Here the question is which of 11 crystals of space group P-6m2 that contain phosphorus gives a net spin moment per atom of 0.629 μB. A deviation of 0.050 μB is allowed. The net spin moment per atom is calculated candidate by candidate, using PBE in VASP 6.6.1.

Earlier calculations give the mean nearest-neighbour distance of each candidate. The table lists them.

| candidate | mean nearest-neighbour distance (Å) |
|---|---|
| Mn2AsP | 2.409 |
| Mn2PCl | 2.512 |
| LiCo6P4 | 2.259 |
| Cr2BiP | 2.549 |
| Co4SnP | 2.375 |
| MgCo6P4 | 2.277 |
| Cr2AsP | 2.444 |
| Mn4AsP3 | 2.362 |
| InCo4P | 2.383 |
| Fe2SbP | 2.361 |
| Fe2GeP | 2.307 |

Among crystals of space group P-6m2 that contain phosphorus, a larger mean nearest-neighbour distance mostly goes with a larger net spin moment per atom. Earlier results show this. We use it to pick the next candidate.

The search begins with Mn4AsP3. The net spin moment per atom is 1.071 μB.

The value is too high. The next crystal, MgCo6P4, has a smaller mean nearest-neighbour distance: 2.277 Å. It gives 0.000 μB.

A straight line through the last two results puts the target at a mean nearest-neighbour distance of about 2.327 Å. Among the crystals left, Fe2GeP comes nearest, at 2.307 Å. It gives 0.622 μB.

That is close enough to 0.629 μB. So this crystal is the answer. It took three runs.